The task was to determine the share of Si replaced by Ga that brings the lattice parameter a of Si2GeC (P3m1) to 3.473 Å within 0.003 Å. I used PBE in VASP 6.6.1 for this. Runs are possible only at the following settings: 0, 5.56, 12.5 and 25 %.

The calculation at 0 %, the first of the series, gave 3.531 Å. With the extreme setting of the first run giving too high a result, every remaining candidate lay on a single side of it. Of these, 12.5 % was tried next, and the calculation returned 3.503 Å. Drawing a straight line through the last two results, one arrives at about 25.9 %. The closest setting available is 25 %, and it gave 3.473 Å. With this result the target is met within the tolerance, after three runs.